The question is at which pressure the volume per atom of GeBiSbS4 (I-4m2) reaches 21.8 Å³, within 0.1 Å³. Calculations with PBEsol in VASP 6.6.1 answer it. The available runs are limited to 0, 2, 4, 6 and 8 GPa.

A first run is made at 0 GPa. The result is 23.1 Å³.

The result so far is too high. Since pressure lowers the volume per atom, the next setting is 2 GPa. It gives 22.4 Å³.

By a linear estimate from the last two runs, the target lies at about 3.7 GPa. The next run is at 4 GPa, the closest setting. It gives 21.8 Å³.

This lies close enough to the target of 21.8 Å³. The search stops after three runs.